Density among crystals of space group Pm that contain germanium

The question here is which of 11 crystals of space group Pm that contain germanium reaches a density of 11.193 g/cm³, give or take 0.200 g/cm³. We calculated the density one candidate at a time, using PBEsol in VASP 6.6.1.

For every candidate the mean atomic mass is already known, and we list it here.

```
candidate	mean atomic mass (u)
Si2Ge3SnAs8	70.87
CoNi2PtGe4	82.74
PtRuSiGe	99.22
Si3Ge3Sb8	91.16
Si8GeSnC6	30.51
Hf3Ge3N8	61.82
SiGe5N8	35.95
Pd6Pt2Si7Ge	81.12
ZrPdSiGe	74.59
Ni3Pt3Si5Ge	81.20
CoCuSiGe	55.80
```

Earlier results for crystals of space group Pm that contain germanium show that those with a higher mean atomic mass mostly have a higher density. We used this to guide which candidate to try. The first candidate is SiGe5N8, and its density comes out as 4.964 g/cm³. That falls short of the target. Moving to a higher mean atomic mass, we tried CoNi2PtGe4 at 82.74 u, which gives 9.983 g/cm³. Following a straight line through the last two points, the target should be at a mean atomic mass of roughly 94.02 u. Si3Ge3Sb8 (91.16 u) is the closest remaining candidate, and it gives 4.742 g/cm³. For Si3Ge3Sb8, the result moved away from the target, against the rule of thumb, so the mean atomic mass is not all that counts. We carried on with the search. Since the value lies below the target, the search moves to a higher mean atomic mass and takes PtRuSiGe (99.22 u), which yields 11.282 g/cm³. So this is the crystal we were looking for.